One of 9 crystals of space group P-4 is to be found whose band gap is 1.881 eV, to within 0.100 eV. r2SCAN calculations in GPAW 26.7.0 treat one candidate at a time.

Each candidate's formation energy, as found in earlier calculations, is given in the table.

| candidate | formation energy (eV/atom) |
|---|---|
| TlCuSeS | -0.3278 |
| Sr4MgCdSi4O14 | -3.0362 |
| GaCuSeS | -0.6453 |
| MgCdSi2As2P2 | -0.3580 |
| InCuSeS | -0.6054 |
| AlCuTeS | -0.6559 |
| CuBSeS | -0.3107 |
| AlCuSeS | -0.8649 |
| Zn4Si3GeN8 | -0.7721 |

For crystals of space group P-4, a higher formation energy has mostly gone with a smaller band gap in earlier results, and the choice follows this.

Starting with GaCuSeS, the calculation gives 0.927 eV. Since the value is too low, the next candidate has a lower formation energy: AlCuSeS, with -0.8649 eV/atom. Result: 1.925 eV. The search is over: this is the crystal sought. Total: two runs.